For LiCd5O3F5 (R3m), the biaxial strain in the (0001) plane is varied until the density comes to 5.645 g/cm³, within 0.005 g/cm³. The calculations use PBEsol in Quantum ESPRESSO. Calculations are limited to -1, -0.5, 0, +0.5 and +1 %.

The search begins at 0 %, which gives 5.669 g/cm³. Value too high. The correction follows from the fact that stretching a crystal usually lowers its density, so +1 % is run next and gives 5.619 g/cm³. A linear estimate from the last two runs puts the target near +0.48 %. The next run is at +0.5 %, the closest setting available, and gives 5.644 g/cm³. This matches the target within tolerance. Three runs in total.